The strain normal to the plane of La2AlFeO6 (R-3) is to be brought to -0.61 %, within 0.10 %, by choosing the biaxial strain in the (0001) plane. CHGNet 0.3.0 calculations in the chgnet package are used. Runs can be made at -1.5, -0.75, +0.75 and +1.5 % only.

A first calculation at -1.5 % yields 1.28 %.
The result so far was too high. Since a crystal that is stretched in a plane usually gets thinner across it, the next run used -0.75 %. It gave 0.64 %.
A straight line through the last two runs reaches the target at about +0.71 %. The nearest available setting is +0.75 %. It gives -0.60 %.
This is close enough to the target. The search took three runs in all.